We seek, among 12 crystals that contain hafnium, one with a density of 7.53 g/cm³ (tolerance 0.10 g/cm³). Candidates are calculated one by one with PBEsol+U in VASP 6.6.1.

For every candidate the mean atomic mass is known in advance:

| candidate | mean atomic mass (u) |
|---|---|
| ZrHfGe2O8 (P422) | 45.25 |
| HfVSn2O8 (Immm) | 49.57 |
| HfSi2GeO8 (Immm) | 36.27 |
| HfTiPb2O6 (Pmm2) | 73.68 |
| Hf3GeO8 (P2/m) | 61.34 |
| ZrHfSi2O8 (Immm) | 37.82 |
| ZrHf2TiO8 (P-42m) | 52.01 |
| HfO2 (fluorite) | 70.16 |
| HfSnO4 (Cmmm) | 60.20 |
| HfSn3O8 (Cmmm) | 55.22 |
| Ba2HfTiO6 (Amm2) | 59.70 |
| BaHfAl2O6 (R32) | 46.58 |

For crystals that contain hafnium, earlier results show the density is mostly higher where the mean atomic mass is higher. That points the way.

The calculation for HfSnO4, taken first, gives 8.13 g/cm³. The value is too high. Moving to a lower mean atomic mass, HfSn3O8 (55.22 u) gives 7.46 g/cm³. That matches the target within the tolerance, and the search is complete after two runs.